The question here is at which pressure the volume per atom of In2Ge2O7 (C2/m) reaches 12.927 Å³, within 0.030 Å³. We'll answer it with r2SCAN calculations in VASP 6.6.1. The runs are limited to 0, 1.5, 3 and 6 GPa, with nothing in between.

We start at 0 GPa and get 13.041 Å³. We know that pressure lowers the volume per atom. With the current value too high, the sensible next step is 1.5 GPa, and that gives 12.908 Å³. This result meets the target within the tolerance, and with two runs made, we're finished. Interpolated between the runs, the setting for exactly 12.927 Å³ would be around 1.29 GPa.